Search over biaxial strain in its plane for a chosen mean nearest-neighbour distance of GeSb2Te3Se (single layer)

For GeSb2Te3Se (single layer), the biaxial strain in its plane is varied until the mean nearest-neighbour distance reaches 2.9225 Å within 0.0020 Å. All runs use PET-MAD-S 1.6 in UPET. The set of permitted settings is limited to -1.5, 0, +1.5 and +3 %.

The initial run is made at 0 % and gives 2.9356 Å. It is known that stretching a crystal usually moves its atoms apart. As the value so far is too high, −1.5 % is the appropriate next setting. It yields 2.9214 Å. The result matches the target 2.9225 Å within the tolerance, so no further runs are needed.